Calculations with GFN1-xTB in tblite 0.8.0 are used to determine the biaxial strain in the (0001) plane at which Ti8C5 (R-3m) reaches a volume per atom of 11.628 Å³, allowing a deviation of 0.030 Å³. Calculations are available only at -3.6, -2.4, -1.2 and 0 %, so the answer can be given only in terms of these settings.

A first calculation at 0 % gives a value of 11.856 Å³.

The present value is too high. Given that stretching a crystal usually gives it more volume, the appropriate step is towards -2.4 %, and the run at that setting returned 11.545 Å³.

Drawing a straight line through the two most recent runs places the target at roughly -1.8 %, so the next run is made at the nearest available setting, -1.2 %, and gives 11.700 Å³.

Since the target of 11.628 Å³ falls between the results at -2.4 % and -1.2 %, two adjacent settings, and neither is within the tolerance, the search concludes without a match. The nearer of the two is -1.2 %, which gave 11.700 Å³, and a linear interpolation suggests that the target would be reached near -1.8 %.